At which share of As replaced by Sb does the formation energy of GaB5As6 (Cm) reach 0.295 eV/atom, within 0.008 eV/atom? Calculations with r2SCAN in the unnamed plane-wave code are used to answer this. Calculations are available at 0, 33.3, 50, 83.3 and 100 % and at no other settings.

At 50 %, the starting point, the result is 0.214 eV/atom. The value falls short of the target, but one run alone does not reveal which way the setting should change. A second run at 100 % gives 0.320 eV/atom. Drawing a straight line through the two latest points, one expects the target at roughly 88 %. At 83.3 %, the nearest setting available, the calculation gives 0.282 eV/atom. Although the results for the neighbouring settings 83.3 % and 100 % enclose the target of 0.295 eV/atom, both remain outside the tolerance. The best of them is 83.3 %, which gives 0.282 eV/atom. By linear interpolation the target would be reached at about 89 %.